A change in volume per atom of 3.8 %, within 0.1 %, is sought among 12 point defects in crystals that contain carbon. The change in volume per atom of each candidate is obtained separately from a GFN1-xTB calculation in tblite.

For each candidate the distance to the site's neighbours is already known from earlier calculations, and these values are collected in the following table.

<table>
<tr><th>candidate</th><th>crystal structure</th><th>defect</th><th>mean distance to neighbours (Å)</th></tr>
<tr><td>SiC</td><td>wurtzite</td><td>Ga-doped, −0.75% biaxial strain in the (0001) plane, cell of 36 atoms</td><td>2.0536</td></tr>
<tr><td>Ti8CN3</td><td>Cmmm</td><td>O-doped, cell of 24 atoms</td><td>2.1058</td></tr>
<tr><td>Ti3VC2N2</td><td>R3m</td><td>12.5% S</td><td>2.2364</td></tr>
<tr><td>TiSi6C7</td><td>R3m</td><td>14.3% B</td><td>2.0718</td></tr>
<tr><td>Ti3CN2</td><td>P-3m1</td><td>Cl-doped, cell of 24 atoms</td><td>2.3314</td></tr>
<tr><td>Si3Ge5Sn3C</td><td>P3m1</td><td>Sb-doped, cell of 36 atoms</td><td>2.6723</td></tr>
<tr><td>Si7SnC8</td><td>Cm</td><td>7.14% Bi</td><td>2.1779</td></tr>
<tr><td>Ti8C5</td><td>R-3m</td><td>Si-doped, cell of 26 atoms</td><td>2.4413</td></tr>
<tr><td>GeSiC2</td><td>P-4m2</td><td>Bi-doped, cell of 32 atoms</td><td>2.3071</td></tr>
<tr><td>Si3Ge2SnC2</td><td>P3m1</td><td>Sb-doped, cell of 32 atoms</td><td>2.3285</td></tr>
<tr><td>Si3C5</td><td>P-43m</td><td>B-doped, cell of 32 atoms</td><td>1.7511</td></tr>
<tr><td>Si2GeC3</td><td>P3m1</td><td>6.25% Al</td><td>2.0654</td></tr>
</table>

Within point defects in crystals that contain carbon, previous results suggest that a larger distance to the site's neighbours usually comes with a larger change in volume per atom, so the distance to the site's neighbours serves as a guide. The search opens with Si2GeC3 with 6.25% Al, for which the result is 0.7 %. To bring the result up, a crystal with a larger distance to the site's neighbours is needed, and Si-doped Ti8C5, with a distance to the site's neighbours of 2.4413 Å, gives 3.7 %. This meets the target of 3.8 % within the tolerance, so this crystal is the match, after two runs.